### Screening films that contain nitrogen by ionisation energy

Which of 11 films that contain nitrogen has an ionisation energy of 6.55 eV, within 0.20 eV? We calculate the ionisation energy one candidate at a time with HSE06 in VASP. The calculations start from structures already relaxed with PBE.

Earlier calculations give the band gap of each candidate, as the following table lists.

| candidate | crystal structure | film | band gap (eV) |
|---|---|---|---|
| AlGa2As2N(010) | Imm2 | 3.8 Å | 1.5 |
| ScAlN2(11-20) | P3m1 | 6.7 Å | 3.2 |
| Sc2InN3(10-10) | P-3m1 | 11.3 Å | 0.9 |
| AlN(11-20) | wurtzite | 9.4 Å | 4.2 |
| Y2ScAlN4(11-20) | R3m | 8.2 Å | 1.6 |
| ScGaN2(010) | Pmmn | 9.0 Å | 2.8 |
| Ca2HN(11-20) | P-3m1 | 5.3 Å | 1.2 |
| Al5AsP3N(100) | – | 8 Å, N at the surface | 2.0 |
| Si2N2O(010) | Cmc2_1 | 11.1 Å | 4.5 |
| Ge2N2O(110) | Imm2 | 8.8 Å | 3.0 |
| AlB3N4(11-20) | P3m1 | 4.1 Å | 3.0 |

We let earlier results guide the choice: for films that contain nitrogen, the ionisation energy is mostly higher where the band gap is larger. The search begins with Sc2InN3(10-10) and obtains 4.14 eV. We need a larger band gap and take ScGaN2(010), with 2.8 eV. It returns 4.77 eV. Too low, so we turn to a larger band gap and pick Si2N2O(010) (4.5 eV). The result is 7.53 eV. A straight line through the last two results places the target at a band gap of about 3.9 eV. Among the remaining candidates, AlN(11-20) comes nearest, with 4.2 eV, and gives 6.68 eV. This meets the target 6.55 eV, so this crystal is the one we look for. The search ends after four runs.